## Which of the crystals that contain gold meets the basal-plane phonon-limited resistivity at 300 K requirement

We search 9 crystals that contain gold for a basal-plane phonon-limited resistivity at 300 K of 10.3 μΩ cm within 0.4 μΩ cm, running PBEsol in the unnamed code on one candidate after another.

The table below lists the Drude plasma energy of each candidate from earlier calculations.

| candidate | Drude plasma energy (eV) |
|---|---|
| In2AuPd2 (P3m1) | 6.408 |
| InNiAuSn (P3m1) | 6.947 |
| BaAuSi2Ge (I4mm) | 4.925 |
| AgAu3 (P-3m1) | 8.423 |
| AgAu2Sn (P4/mmm) | 6.970 |
| InAg2Au (P-6m2) | 7.112 |
| BaAu2 (P6/mmm) | 4.220 |
| SrCuAuGe2 (I-4m2) | 5.678 |
| Na2Au (I4/mcm) | 5.884 |

The choice draws on earlier results for crystals that contain gold: where the Drude plasma energy is higher, the basal-plane phonon-limited resistivity at 300 K is mostly lower. The search begins with SrCuAuGe2. Its basal-plane phonon-limited resistivity at 300 K comes out at 23.3 μΩ cm. That is too high, so the next candidate has a higher Drude plasma energy: AgAu3, at 8.423 eV. It gives 2.5 μΩ cm. Fitting a straight line to the last two points gives a Drude plasma energy of roughly 7.394 eV. Of the remaining crystals, InAg2Au comes closest at 7.112 eV. It yields 6.8 μΩ cm. The linear estimate from the last two results points to a Drude plasma energy near 6.045 eV. We take Na2Au (5.884 eV), the nearest of those left, and get 10.1 μΩ cm. That value meets the target, which identifies this crystal and ends the search.